The aim here is to find the biaxial strain in the (001) plane at which the minimum direct gap of Cd2SeSO8 (Pm) reaches 2.34 eV, to within 0.01 eV. This was done with calculations using PBE in GPAW 26.7.0. For this part of the report, the only settings that could be modelled were -1, 0, +1 and +2 %.

The search began with a run at 0 %, giving 2.48 eV.

This is too high. One result is not enough to tell which way to move, so a second run was done at +1 %, and it gives 2.41 eV.

The last two runs, joined by a straight line, point to about +2.0 %. At +2 %, the closest setting to that, the value is 2.34 eV.

Since this is within the tolerance, the search stopped at this point, having taken three runs.